For TiTaTe2S2 (single layer), the biaxial strain in its plane is varied until the film height reaches 3.825 Å within 0.006 Å. Each run is a PBEsol calculation in VASP. No values are stored for settings other than -2, -1, 0, +1 and +2 %.

At 0 %, the starting run gives 3.792 Å. Too low so far. A single point cannot tell which way the value moves, so another run is made at -1 %, giving 3.825 Å. That result is close enough to 3.825 Å, and the search stops after two runs.